The aim was to find which of 12 crystals that contain aluminium had a maximum zone-centre phonon frequency without LO shift of 372 cm⁻¹, within 20 cm⁻¹. The maximum zone-centre phonon frequency without LO shift was calculated with SevenNet-0 in SevenNet 0.13.0, one candidate at a time. The volume per atom of each candidate was known from earlier calculations and is listed in the table below.

```
candidate	structure	volume per atom (Å³)
AlAuAsCl	R3m	24.787
Ti2Al3IrRu4	P4mm	14.073
Al2Co	P-3m1	13.672
AlAuAsI	R3m	28.113
YAl7N8	Cmmm	9.266
NbAlO4	P2_1/c	9.580
Al3In3Sb4As2	Cm	30.579
LuScAlInO6	R3	12.835
AlGaSbAs	Pmm2	26.720
Y2Al8Co	P4/mmm	18.005
K2Al2SO3	R-3m	20.089
Al4CuIr	I422	15.350
```

Among crystals that contain aluminium, a larger volume per atom had mostly gone with a lower maximum zone-centre phonon frequency without LO shift in earlier results, and the candidates were chosen accordingly.

1. Calculation began with LuScAlInO6, whose maximum zone-centre phonon frequency without LO shift came out at 617 cm⁻¹.
2. The result exceeded the target, and K2Al2SO3, whose volume per atom was 20.089 Å³, was chosen for its larger volume per atom. It gave 971 cm⁻¹.
3. Contrary to the rule of thumb, K2Al2SO3 gave a result further from the target. The volume per atom evidently did not decide everything, and the search continued. A result that high called for a larger volume per atom. The next candidate, Al3In3Sb4As2, with a volume per atom of 30.579 Å³, gave 277 cm⁻¹.
4. A linear estimate through the last two results suggested a volume per atom near 29.143 Å³. The nearest remaining candidate, AlAuAsI at 28.113 Å³, yielded 303 cm⁻¹.
5. This was too low, so a crystal with a smaller volume per atom came next: AlGaSbAs, with 26.720 Å³. It gave 302 cm⁻¹.
6. With AlGaSbAs, the result went the wrong way despite the rule of thumb, which showed that the volume per atom alone did not settle the matter. The search was continued. Since the value was below the target, the search moved to a smaller volume per atom with AlAuAsCl, at 24.787 Å³, which gave 370 cm⁻¹.

This crystal met the tolerance, and the search stopped after six runs.